**A crystal with the wanted effective electron mass among crystals of space group C2/m**

Goal: find which of 14 crystals of space group C2/m has an effective electron mass of 0.37 mₑ, within 0.03 mₑ. Candidates are calculated one at a time with GLLB-SC in GPAW 26.7.0. All calculations use structures relaxed with PBEsol. Earlier calculations have already provided the minimum direct gap of every candidate:

| candidate | minimum direct gap (eV) |
|---|---|
| Zn3CdF8 | 6.26 |
| MgGeO3 | 5.30 |
| CdPb5Te6 | 1.33 |
| Zn3Sb2S2Cl8 | 4.63 |
| Li5SbO5 | 6.01 |
| Al2O3 | 8.25 |
| Ru3OsP8 | 1.49 |
| Al3InN4 | 3.35 |
| YAl3N4 | 3.63 |
| Al3BN4 | 4.95 |
| GaIn3N4 | 1.51 |
| TiO2 | 5.20 |
| Ga2O3 | 4.56 |
| GaAl3N4 | 4.40 |

Earlier results show that for crystals of space group C2/m the minimum direct gap and the effective electron mass mostly rise together: a larger minimum direct gap, a larger effective electron mass. The choice follows this rule. The first candidate is Zn3Sb2S2Cl8, with an effective electron mass of 0.86 mₑ. This is too high, so next is a crystal with a smaller minimum direct gap: Al3InN4, with 3.35 eV. It gives 0.30 mₑ. A straight line through the last two results meets the target at a minimum direct gap of about 3.51 eV, so we calculate YAl3N4, the nearest remaining at 3.63 eV, and get 0.38 mₑ. This is the crystal that was looked for, and the search ends.